Determination of the pressure that gives ZrInCu2 (Heusler) a specified Debye temperature

For ZrInCu2 (Heusler), the pressure is sought at which the Debye temperature equals 318 K within a tolerance of 2 K. The Debye temperature is calculated with PET-OMAD-S using UPET. Calculations are available only at 0, 2, 4, 6 and 8 GPa.

The first run, at 0 GPa, gives 308 K.

A value that is too low at the very edge of the range leaves only one direction open. Accordingly, 2 GPa is tried next, with a result of 317 K.

With this result inside the tolerance, the search is complete after two runs.